# Finding a crystal with the wanted mean nearest-neighbour distance among crystals that contain sulfur

The target was a mean nearest-neighbour distance of 2.57 Å, within 0.02 Å, and the candidates were 10 crystals that contain sulfur. I calculated them one at a time with PBEsol in VASP 6.6.1. I already had the mean atomic mass for all candidates:

| candidate | mean atomic mass (u) |
|---|---|
| SnPb4Se3S2 (R-3m) | 125 |
| Mg5SeS4 (I-4m2) | 33 |
| Al8C4S3O (R3m) | 24 |
| MgHgS2 (P6_3mc) | 72 |
| Cd5PbTeS5 (Cm) | 88 |
| SeS3 (Im-3m) | 44 |
| Zn3Te2S (I-4m2) | 81 |
| Cd5Te4S (Imm2) | 110 |
| LiBTeS (Pmm2) | 44 |
| Zn2CdHg3S6 (P3m1) | 86 |

Among crystals that contain sulfur, earlier results showed mean atomic mass and mean nearest-neighbour distance mostly rising together: a higher mean atomic mass usually meant a larger mean nearest-neighbour distance. This guided the choice.

My first pick was Al8C4S3O, with a result of 1.99 Å.

That was too low, so I took a crystal with a higher mean atomic mass next: Cd5PbTeS5, with a mean atomic mass of 88 u. It gave 2.56 Å.

That matched the target of 2.57 Å within the tolerance, which made this crystal the answer.